At which biaxial strain in the (0001) plane does the density of ZnHgSeS (R3m) come to 6.508 g/cm³, within 0.010 g/cm³? We answer this with PBEsol calculations in the unnamed plane-wave code. The available settings are limited to -1, 0, +1 and +2 %.

We start at 0 % and obtain 6.587 g/cm³. So far the result is too high, and stretching a crystal usually lowers its density. The search therefore moves to +1 %, giving 6.508 g/cm³. That lies within tolerance of the target of 6.508 g/cm³. The search ends after two runs.